The question here is at which pressure the volume per atom of In5Ni2Ag2Bi (P3m1) reaches 21.43 Å³, within 0.03 Å³. Calculations with PET-OMat-S in UPET are used to answer it. Within this work, runs are possible at 0, 0.5, 1, 1.5 and 2 GPa and at no other settings.

With 0 GPa as the first setting, the result is 21.79 Å³. It is known that pressure lowers the volume per atom. With the present value too high, the next run therefore uses 0.5 GPa, which yields 21.61 Å³. According to a linear estimate from the last two runs, the target lies near 1.00 GPa. The closest available setting, 1 GPa, gives 21.44 Å³. With this value inside the tolerance, the search is complete after three runs.